## Worked example: searching crystals of space group P4/mmm for a given formation energy

Suppose a formation energy of −2.519 eV/atom is required, within 0.100 eV/atom. Which of 9 crystals of space group P4/mmm provides it? We calculate candidates one at a time, using MACE with MACE-MPA-0. For each candidate, the mean nearest-neighbour distance from earlier calculations is listed here.

```
candidate	mean nearest-neighbour distance (Å)
Sr2TaSnO6	2.19
Ca2TaRuO6	2.11
GaRh5P	2.48
Zn2NiCu	2.55
TiTaW2	2.78
CeSnO4	2.28
MnFeNi6	2.50
CaIrSO2	2.22
ZrGe2SnO6	2.21
```

For crystals of space group P4/mmm, a larger mean nearest-neighbour distance mostly goes with a higher formation energy, as earlier results show. We use this to choose.

We begin with ZrGe2SnO6 and obtain −1.626 eV/atom. To bring the value down, Ca2TaRuO6 is calculated (mean nearest-neighbour distance 2.11 Å, smaller): −2.501 eV/atom. This is the crystal we were looking for, so the search ends.